**Which of the crystals that contain rhodium comes closest to a target density**

Here the task is to pick, out of 14 crystals that contain rhodium, one whose density is 10.4 g/cm³, within 0.3 g/cm³. Each candidate is run separately with vdW-DF-cx in SIESTA. The table lists the known mean atomic mass for each candidate.

```json
[
  {"candidate": "NbRh3", "structure": "Cu3Au type", "mean atomic mass (u)": 100.4},
  {"candidate": "Al3Rh5", "structure": "Cmmm", "mean atomic mass (u)": 74.4},
  {"candidate": "Li2AlRh", "structure": "F-43m", "mean atomic mass (u)": 35.9},
  {"candidate": "FeRh", "structure": "CsCl type", "mean atomic mass (u)": 79.4},
  {"candidate": "Rb2NaRhF6", "structure": "Fm-3m", "mean atomic mass (u)": 41.1},
  {"candidate": "RhIr", "structure": "P4/mmm", "mean atomic mass (u)": 147.6},
  {"candidate": "Al2RhRu", "structure": "P4/mmm", "mean atomic mass (u)": 64.5},
  {"candidate": "Al3NiRhIr", "structure": "P3m1", "mean atomic mass (u)": 72.5},
  {"candidate": "InCuAgRh", "structure": "Pmmm", "mean atomic mass (u)": 97.3},
  {"candidate": "Rh2Sb", "structure": "antifluorite", "mean atomic mass (u)": 109.2},
  {"candidate": "PdRhO2", "structure": "R-3m", "mean atomic mass (u)": 60.3},
  {"candidate": "Rh2P", "structure": "antifluorite", "mean atomic mass (u)": 78.9},
  {"candidate": "Co2Rh", "structure": "CdI2 type", "mean atomic mass (u)": 73.6},
  {"candidate": "NbRhSn", "structure": "half-Heusler", "mean atomic mass (u)": 104.8}
]
```

Among crystals that contain rhodium, a higher mean atomic mass mostly goes with a higher density, at least in earlier results. That is a useful guide here.

1. For Al2RhRu, the first candidate, the calculation gives 8.0 g/cm³.
2. To bring the value up, FeRh is next, as its mean atomic mass is higher (79.4 u). The result is 10.0 g/cm³.
3. That is too low, so a crystal with a higher mean atomic mass comes next: InCuAgRh, whose mean atomic mass is 97.3 u. It gives 10.4 g/cm³.

With that, the search is over, since this crystal meets the target within tolerance.